Using PBE in VASP 6.6.1, we searched for the biaxial strain in the (001) plane at which ZrTi3Si3Ge (Pm) has a mean nearest-neighbour distance of 2.521 Å, within 0.002 Å. Only -2.25, -1.5, -0.75 and 0 % are available as settings for the runs.

The run at 0 % gives 2.544 Å.

The current result is too high. Because stretching a crystal usually moves its atoms apart, the search moved to -0.75 %, which gave 2.533 Å.

A straight line through the last two runs reaches the target at about -1.57 %. The nearest available setting is -1.5 %, which gives 2.521 Å.

This lies within the tolerance, which ends the search after three runs.